# A target elastic constant C12 among crystals of space group P-3m1 that contain oxygen

Which of 13 crystals of space group P-3m1 that contain oxygen has an elastic constant C12 of 66.0 GPa, within 4.0 GPa? We calculate the elastic constant C12 for one candidate at a time, with MACE-MPA-0 in MACE 0.3.16.

The table below shows the formation energy for each candidate, taken from earlier calculations.

| candidate | formation energy (eV/atom) |
|---|---|
| ScGaCu2O4 | -1.967 |
| Sr2MgNb2PbO9 | -2.742 |
| Ba2Li2Mg2O5 | -2.257 |
| HfCdCu2O4 | -1.566 |
| KAg3O2 | -0.441 |
| Hf2NbO6 | -3.268 |
| LaLu2YO6 | -3.704 |
| YAl2InO6 | -2.885 |
| Ba3Zr2PbO9 | -2.869 |
| Sr2Li2Mg2O5 | -2.456 |
| ScGa3O6 | -2.375 |
| ZrTi2Pb3O9 | -2.476 |
| TiSiO4 | -2.991 |

We draw on earlier results for crystals of space group P-3m1 that contain oxygen. In these, a higher formation energy mostly means a lower elastic constant C12. That steers the choice. The search begins with ScGaCu2O4, at an elastic constant C12 of 76.5 GPa. We need a lower value, so we move to a higher formation energy. HfCdCu2O4 has -1.566 eV/atom and gives 76.4 GPa. Too high. KAg3O2 has a higher formation energy, -0.441 eV/atom. Its result is 23.9 GPa. We stop the search after three runs. The results and the rule behind the search say that the wanted crystal should have a formation energy between -1.566 eV/atom and -0.441 eV/atom. None of the untried candidates lies there. Among the crystals tried, HfCdCu2O4 comes closest, at 76.4 GPa.